Which of 11 crystals of space group P6/mmm has a volume per atom of 8.91 Å³, within 0.50 Å³? To find out, we calculate the volume per atom of one candidate after another with PBEsol in the unnamed code. Known values of the mean atomic mass for the candidates are collected in this table.

| candidate | mean atomic mass (u) |
|---|---|
| BaGa2 | 92 |
| Mn3Ge2Sn | 71 |
| LiC6 | 11 |
| Ni6MoSi6 | 47 |
| LuRu3Si2 | 89 |
| W | 184 |
| TbYAl4 | 59 |
| LaZn2 | 90 |
| TaSi2 | 79 |
| VGa2 | 63 |
| TiNbB4 | 31 |

Earlier results for crystals of space group P6/mmm show that those with a higher mean atomic mass mostly have a larger volume per atom. This guides the choice of the next candidate.

We start with LiC6, which gives 8.39 Å³. This is too low, so a crystal with a higher mean atomic mass is next: Ni6MoSi6, whose mean atomic mass is 47 u. It gives 11.54 Å³. Following a straight line through the last two results, the target should lie near a mean atomic mass of 17 u. The closest remaining candidate, TiNbB4 at 31 u, gives 8.72 Å³. This is the crystal that was looked for, so the search ends here.